Which of 8 crystals that contain barium has a volume per atom of 16.383 Å³, within 0.200 Å³? Calculations with SevenNet-l3i5 in SevenNet are run for one candidate at a time.

The following table gives the known mean atomic mass of each candidate.

```
candidate	structure	mean atomic mass (u)
BaMgBO3F	P-6	34.21
BaSrTi2S6	P4/mmm	51.30
Ba3HfPb2O9	P4/mmm	76.59
BaCa2F6	P-3m1	36.83
Ba3Cr2O8	R-3m	49.54
Ba2SrTi3O9	P3m1	43.32
Ba4PtO6	R-3c	76.40
BaCaSn2O6	Pmm2	51.08
```

In crystals that contain barium, the volume per atom has mostly increased with the mean atomic mass in earlier results. The search relies on this tendency when choosing candidates. The first candidate is Ba4PtO6. Its volume per atom comes out as 18.253 Å³. Since the result is too high, a candidate with a lower mean atomic mass is chosen. BaSrTi2S6 has a mean atomic mass of 51.30 u and gives 22.337 Å³. For BaSrTi2S6, the value moved the wrong way. The mean atomic mass alone does not determine the result. Further candidates are examined. Since the result is too high, a candidate with a lower mean atomic mass is chosen. BaCa2F6 has a mean atomic mass of 36.83 u and gives 16.101 Å³. The result is below the target. Moving to a higher mean atomic mass leads to Ba3Cr2O8, whose mean atomic mass is 49.54 u. The calculation gives 16.423 Å³. This crystal is therefore the one sought, and the search ends.